To locate the biaxial strain in the (001) plane that brings the density of Al2Ni (Immm) to 4.505 g/cm³ (tolerance 0.004 g/cm³), we carried out a series of RPBE calculations with GPAW 26.7.0. Calculations are available only at the following settings: -2.4, -1.6, -0.8 and 0 %.

At -0.8 %, the calculation gives 4.543 g/cm³. Because stretching a crystal usually lowers its density, a value that is too high indicates on which side the target lies. The next run was therefore made at 0 % and yielded 4.508 g/cm³. This agrees with the target of 4.505 g/cm³ within the tolerance, and the search ends after two runs.